At what biaxial strain in the (001) plane is the in-plane stress of CdCu2SnO4 (C2/m) 1.7 GPa, to within 0.4 GPa? We find out with MACE-MPA-0+D3(BJ) calculations in MACE. Runs are possible only at -2, -1, +1 and +2 %.

A run at -1 % opens the search with -2.0 GPa. The current result is too low. It is known that more stretching needs more tensile stress. This points to +2 %, which gives 3.8 GPa.

The linear estimate from the last two runs is about +0.9 %. We run at +1 %, the closest available setting, and get 1.9 GPa. This meets the target of 1.7 GPa within the tolerance, and the search stops.